So, for GaSb (zinc blende): which share of Ga replaced by In brings its Poisson's ratio to 0.255, to within 0.002? We'll work it out with PBEsol, using Quantum ESPRESSO. Keep in mind that the choices are 0, 25, 50, 75 and 100 %. We can't do a run at any other setting.

We start at 25 % and get 0.277. We're over the target. To see which way things go, we try 75 %, and that gives 0.296. The last step went the wrong way, so we try 0 %, on the other side. It gives 0.256. That's within the tolerance of the target, so we can stop here.